**Finding the biaxial strain in the (111) plane that gives BaTaO3 (cubic perovskite) the wanted strain normal to the plane**

Using MACE with MACE-MPA-0, I looked for the biaxial strain in the (111) plane at which the strain normal to the plane of BaTaO3 (cubic perovskite) came to 2.0 %, allowing a deviation of 0.2 %. Runs were possible at -2, -1, +1 and +2 % and at no other settings.

Starting at −1 %, I got 1.1 %. The result so far was too low, and a crystal that is stretched in a plane usually gets thinner across it. That pointed to −2 % as the next setting, which gave 2.1 %. The result was within the tolerance, which ended the search after two runs.